Calculations with rev-vdW-DF2, run in CP2K, are used here to find the biaxial strain in the (001) plane that brings the band gap of W2Se3S (Cm) to 0.947 eV within 0.009 eV. Structural relaxation was done beforehand, with r2SCAN+D3(BJ). Runs are possible at 0, +0.8, +1.6 and +2.4 %, and at no other settings.

The search opens at 0 %, with a result of 0.975 eV. With the first run at a limit of the range and its value too high, the remaining candidates all lie on one side. Trying +1.6 % next gives 0.830 eV.

With the target somewhere between the runs at 0 % and +1.6 %, a calculation at +0.8 % follows and yields 0.929 eV. Here the search comes up empty. Results for the neighbouring settings 0 % and +0.8 % enclose the target of 0.947 eV, but both miss the tolerance. Closest is +0.8 %, at 0.929 eV, and a straight line between the two results meets the target near +0.49 %.